## Films with (010) faces: selection by minimum direct gap

Search across 11 films with (010) faces. Target minimum direct gap: 4.62 eV ± 0.10 eV. Each candidate is run with PBEsol in the unnamed code. Mean nearest-neighbour distance of the candidates, from earlier calculations:

```
candidate         crystal structure    film  mean nearest-neighbour distance (Å)
Al3InAs4(010)                    Cm  10.2 Å                               2.4594
KClO3(010)                   P2_1/m   8.4 Å                               1.7372
ZnCd2Hg2S5(010)                  Cm   6.1 Å                               2.3991
AlGaInP3(010)                  Imm2   4.0 Å                               2.3271
VTlO3(010)                     Pbcm  21.9 Å                               1.8951
Sc2Ge2Te4Se(010)                 Cm  11.5 Å                               2.7117
Al2In2PN3(010)                   Cm   3.5 Å                               1.9179
MgSn2Pb2Se5(010)               Imm2  12.0 Å                               2.7631
GaAlP2(010)                  Pmc2_1   6.7 Å                               2.3079
Ag2SnTe2Se(010)              Cmc2_1   6.7 Å                               2.6415
SrZnO2(010)                    Pnma   8.3 Å                               2.0166
```

The choice follows a trend seen before in films with (010) faces. A larger mean nearest-neighbour distance there mostly means a smaller minimum direct gap.

Starting point KClO3(010), result 5.04 eV. This is too high, so a crystal with a larger mean nearest-neighbour distance comes next: Al2In2PN3(010), whose mean nearest-neighbour distance is 1.9179 Å. It gives 2.18 eV. The result is below target, so VTlO3(010), with a smaller mean nearest-neighbour distance of 1.8951 Å, is next. It gives 2.67 eV. Search closed without a match. From the results so far and the selection rule, the wanted crystal should have a mean nearest-neighbour distance between 1.7372 Å and 1.8951 Å, but none of the untried candidates falls in that range. Closest result: 5.04 eV for KClO3(010).